Selecting among crystals of four elements by effective electron mass

This section identifies which of 10 crystals of four elements reaches an effective electron mass of 0.500 mₑ to within 0.030 mₑ. Each candidate is calculated in turn with PBE in CP2K.

The band gap of each candidate is known from earlier calculations and is listed below.

| candidate | structure | band gap (eV) |
|---|---|---|
| AlGa3In2P6 | Cm | 0.95 |
| BaZrSi2O7 | Imma | 2.09 |
| NaLaSeO | R3m | 2.04 |
| Zn2CdSnO4 | Pm | 1.12 |
| Al3GaIn2Sb6 | C2 | 0.31 |
| Sc2Si3N4O3 | P-42_1m | 2.37 |
| Sr2Si2GeO8 | P4bm | 3.31 |
| HfZnO2F2 | R3m | 3.52 |
| Ba3Sn2B6O16 | P-1 | 2.75 |
| Al6SbAs3P2 | P31m | 1.64 |

For crystals of four elements, earlier results indicate that the effective electron mass is mostly larger where the band gap is larger. This trend guides the search. We start with Sc2Si3N4O3, which gives 1.157 mₑ. This is above the target, so a crystal with a smaller band gap is next: Al3GaIn2Sb6, with 0.31 eV. It gives 0.024 mₑ. A straight line through the two most recent results meets the target at a band gap near 1.18 eV. The nearest remaining candidate, Zn2CdSnO4 with 1.12 eV, gives 0.489 mₑ. The search is thus complete after three runs, with this crystal as the result.